The question was which of 11 films that contain magnesium would give a work function of 3.8 eV, with a tolerance of 0.1 eV. Candidates were calculated one after the other with PBEsol in VASP 6.6.1.

Before the search began, we collected the mean nearest-neighbour distance of each candidate from earlier calculations, as shown in the table.

| candidate | crystal structure | film | mean nearest-neighbour distance (Å) |
|---|---|---|---|
| MgAl2AgAu2(11-20) | P-3m1 | 9.0 Å | 2.683 |
| LaCeMg2(110) | Heusler | 5.4 Å | 3.168 |
| MgAu(110) | CsCl type | 6.9 Å | 2.778 |
| Mg3ZnCu2O6(100) | – | 13 Å, Cu at the surface | 2.105 |
| YMg2(10-10) | P6_3/mmc | 15.6 Å | 3.100 |
| MgZr(11-20) | R-3m | 10.6 Å | 2.959 |
| MgSc6Zn2Al3(110) | – | 7 Å, Zn at the surface | 2.889 |
| Mg2PtSi(10-10) | P6_3/mmc | 11.1 Å | 2.559 |
| MgPdO2(10-10) | R-3m | 5.3 Å | 1.947 |
| Mg4SiGe(11-20) | R-3m | 6.7 Å | 2.713 |
| LaMgAg2(110) | Heusler | 10.1 Å | 2.901 |

Earlier results for films that contain magnesium showed that those with a larger mean nearest-neighbour distance mostly had a smaller work function, and this guided the choice of candidates.

The search began with YMg2(10-10). Its work function was calculated as 3.4 eV. That was too low, so a crystal with a smaller mean nearest-neighbour distance came next: LaMgAg2(110), whose mean nearest-neighbour distance was 2.901 Å. It gave 2.8 eV. Against expectation from the rule of thumb, the value for LaMgAg2(110) moved away from the target, so other factors besides mean nearest-neighbour distance played a part. The search was continued. Because the last result was too low, Mg2PtSi(10-10), with a smaller mean nearest-neighbour distance of 2.559 Å, was calculated next and gave 3.8 eV. With this result close enough to 3.8 eV, the search among the crystals was complete.